**Searching among crystals of space group Pnma for a given mean nearest-neighbour distance**

Among 10 crystals of space group Pnma, the aim was to find one with a mean nearest-neighbour distance of 2.2000 Å, within 0.0600 Å. Each candidate was calculated separately with LAK in VASP 6.6.1.

For all candidates, the mean atomic mass was already available, as shown in the table.

| candidate | mean atomic mass (u) |
|---|---|
| Li2HIO | 31.6 |
| Li2HClO | 13.3 |
| IrGe | 132.4 |
| NiGe | 65.7 |
| BaO2 | 56.4 |
| CsSnBr3 | 98.3 |
| CoMoB | 55.2 |
| CsPbBr3 | 116.0 |
| CsSrBr3 | 92.0 |
| CsBaBr3 | 102.0 |

Among crystals of space group Pnma, a higher mean atomic mass had mostly come with a larger mean nearest-neighbour distance in earlier results, so this trend was followed when picking candidates.

1. For the first candidate, Li2HClO, the mean nearest-neighbour distance was 1.6327 Å.
2. This was too low, so a crystal with a higher mean atomic mass was chosen next: CoMoB, whose mean atomic mass was 55.2 u. It gave 2.1910 Å.

The result was within the tolerance, so this crystal was the one looked for.